The aim here is to find the biaxial strain in the (0001) plane at which the mean nearest-neighbour distance of GeSiC2 (R3m) reaches 1.790 Å, within 0.001 Å. The calculations use SCAN in GPAW 26.7.0. The settings available for the runs were 0, +0.8, +1.6 and +2.4 %, and no others.

The first run, at 0 %, gives 1.770 Å.
The value so far is too low. Since stretching a crystal usually moves its atoms apart, the next setting should lie on the side that corrects this, so we try +1.6 %, which gives 1.784 Å.
Drawing a straight line through the last two results, we expect the target at about +2.29 %. The nearest setting we can use is +2.4 %. It gives 1.790 Å.
With this result inside the tolerance, we can stop the search.